Selection by mean nearest-neighbour distance within crystals that contain mercury

A search was undertaken among 14 crystals that contain mercury for a mean nearest-neighbour distance of 2.66 Å, within 0.01 Å. Candidates are treated individually, with Stillinger-Weber in LAMMPS.

The search can draw on the mean atomic mass, which is known for each candidate and listed below.

```
candidate    structure  mean atomic mass (u)
HgS           P4_2/mnm                116.33
ZnHg2SeS2         Imm2                101.61
Cd5HgSe6            Cm                103.04
Hg3Se2S           Imm2                131.96
Hg5Te3Se2           Cm                154.37
CdHg4S5           Imm2                107.51
Cd2Hg2Te3Se         Cm                135.97
Zn2CdHgSe4       P-42m                 94.96
Zn5Cd2HgS8          Pm                 63.05
Hg7Se6S           Imm2                136.43
Zn2Cd2HgTe5         Cm                119.42
Cd2HgSeS2         Imm2                 94.75
Cd3HgTeSe3        P3m1                112.79
ZnHg4S5          I-4m2                102.80
```

The choice among the candidates draws on earlier results for crystals that contain mercury, in which those with a higher mean atomic mass mostly also have a larger mean nearest-neighbour distance.

The search started from Zn2CdHgSe4, for which the calculated mean nearest-neighbour distance is 2.51 Å. The result lies below the target. Accordingly, Hg3Se2S was selected, whose mean atomic mass of 131.96 u is higher. Its calculation yielded 2.57 Å. Because the result is too low, a candidate with a higher mean atomic mass followed, namely Hg5Te3Se2 with 154.37 u. The calculated value is 2.70 Å. Because the result is too high, a candidate with a lower mean atomic mass followed, namely Hg7Se6S with 136.43 u. The calculated value is 2.61 Å. After four runs, the search is closed without a suitable crystal. The results obtained, read together with the guiding rule, place the required mean atomic mass between 136.43 u and 154.37 u. No untried candidate lies within these bounds. The nearest value recorded was 2.70 Å, for Hg5Te3Se2.